Sought is a crystal among 8 crystals that contain titanium whose density lies within 0.1 g/cm³ of 8.7 g/cm³. Calculations use PBE+SOC in the unnamed code, one candidate after another.

Known in advance is the mean atomic mass of every candidate:

| candidate | structure | mean atomic mass (u) |
|---|---|---|
| KTi2BiO6 | Fm-3m | 44.0 |
| TiC | rock salt | 29.9 |
| HfTi2N3 | P2/m | 52.7 |
| TiPdSi | half-Heusler | 60.8 |
| TiSn3O8 | I-42m | 44.3 |
| TiPtSi | half-Heusler | 90.3 |
| TiNiSi | half-Heusler | 44.9 |
| HfTi2N3 | P2_1/m | 52.7 |

To choose the next candidate, use the trend seen earlier for crystals that contain titanium: those with a higher mean atomic mass mostly have a higher density.

Candidate one, TiNiSi, has a density of 5.2 g/cm³. Too low. Next is TiPtSi, chosen for its higher mean atomic mass of 90.3 u, and it gives 8.8 g/cm³. This is the crystal that was looked for, so the search ends here.